### Matching a wanted effective hole mass among crystals of space group Pm

We look for a crystal among 11 crystals of space group Pm with an effective hole mass of 1.284 mₑ, to within 0.040 mₑ. Each run covers one candidate, with r2SCAN+rVV10 in VASP 6.6.1.

Known minimum direct gap of the candidates, from earlier calculations:

| candidate | minimum direct gap (eV) |
|---|---|
| Mg2ZnGe3O6 | 1.96 |
| Mo4Te4Se3S | 1.06 |
| WMoSe2S2 | 1.60 |
| Sn4Te2SeS | 0.49 |
| Ge4Te3Se | 0.50 |
| GeSn3Se4 | 1.18 |
| GeSnSe2 | 1.04 |
| Ge4TeSeS2 | 1.00 |
| Sn4TeSe2S | 0.95 |
| GeSb2Te3Se | 0.42 |
| Ge4TeSe3 | 0.99 |

In earlier results for crystals of space group Pm, the effective hole mass is mostly larger where the minimum direct gap is larger. This is used to pick candidates.

The first calculation, for GeSnSe2, gives 0.333 mₑ. Since the value is too low, we pick Mg2ZnGe3O6, whose minimum direct gap is larger at 1.96 eV. The result is 1.298 mₑ. This crystal is therefore the one looked for. Search complete after two runs.